At what biaxial strain in the (11-20) plane does the mean nearest-neighbour distance of InP (wurtzite) reach 2.5065 Å, within 0.0020 Å? Calculations with PBEsol in Quantum ESPRESSO answer the question. Runs were possible at a fixed set of values, namely -3, -2, -1 and 0 %.

The first run, at -1 %, gives 2.5277 Å. So far the value is too high. Physics tells us that stretching a crystal usually moves its atoms apart. That points the search toward -2 %. The run there gives 2.5157 Å. The last two runs define a straight line. It hits the target at roughly -2.8 %. At -3 %, the nearest setting, the value is 2.5053 Å. The value falls within the tolerance. With three runs, the search is complete.